Goal: find the pressure at which CdSe (wurtzite) has a c-axis lattice thermal conductivity at 300 K of 5.49 W/(m K) (±0.09 W/(m K)). All runs used PET-MAD-S 1.6+D3(BJ) in UPET. Runs are only available at 0, 0.5, 1 and 1.5 GPa.

First run at 0 GPa, result 7.23 W/(m K).

The value from the first run, at the edge of the available settings, is too high. That leaves one direction only, and 1 GPa gives 6.21 W/(m K).

Drawing a straight line through the last two results gives about 1.71 GPa. At 1.5 GPa, the closest setting, the result is 5.51 W/(m K).

This is within the tolerance, and the search is done.